The question is which of 11 sulfur-doped crystals that contain phosphorus reaches a substitution energy of −0.269 eV, with a tolerance of 0.060 eV. Candidates are calculated individually with PET-OMat-S in UPET. Earlier calculations give the distance to the site's neighbours for every candidate, as shown in the following table.

| candidate | crystal structure | defect | mean distance to neighbours (Å) |
|---|---|---|---|
| CdGeAsP | R3m | S-doped, cell of 28 atoms | 2.52 |
| TiMoP2 | Imm2 | S-doped, cell of 36 atoms | 2.49 |
| Si3Ge3As2P4 | – | S-doped, sheet, cell of 36 atoms | 2.35 |
| Ga3AsP2 | P3m1 | S-doped, cell of 24 atoms | 2.50 |
| CdSnSbP | R3m | S-doped, cell of 28 atoms | 2.70 |
| Ga2AsP | P3m1 | S-doped, cell of 36 atoms | 2.51 |
| B3AsP2 | Imm2 | S-doped, cell of 30 atoms | 2.02 |
| B3PN2 | P3m1 | S-doped, cell of 24 atoms | 1.87 |
| Ca2SnPCl3 | P4/mmm | S-doped, cell of 28 atoms | 2.96 |
| Ga3InP4 | R3m | S-doped, cell of 32 atoms | 2.51 |
| B6AsP5 | Cm | S-doped, cell of 36 atoms | 2.00 |

The candidates are sulfur-doped crystals that contain phosphorus. For such sulfur-doped crystals that contain phosphorus, earlier results link a larger distance to the site's neighbours with a lower substitution energy in most cases. The choice relies on this link. The search starts with S-doped B6AsP5, which gives 1.277 eV. The result is too high, so the next candidate has a larger distance to the site's neighbours: S-doped CdSnSbP, at 2.70 Å. It gives −0.784 eV. Fitting a straight line to the last two points gives a target distance to the site's neighbours near 2.53 Å. S-doped CdGeAsP, with 2.52 Å, is the nearest candidate left and gives −1.244 eV. For S-doped CdGeAsP, the result departs from the rule of thumb and moves away from the target. Factors besides distance to the site's neighbours play a role here. The search proceeds. To bring the value up, S-doped B3AsP2 is calculated next, with a smaller distance to the site's neighbours of 2.02 Å. It yields 0.468 eV. On a linear estimate, the target corresponds to a distance to the site's neighbours of about 2.24 Å. Among the candidates not yet tried, S-doped Si3Ge3As2P4 is closest with 2.35 Å. Its result is −0.230 eV. This crystal is the one that was looked for, and the search ends here.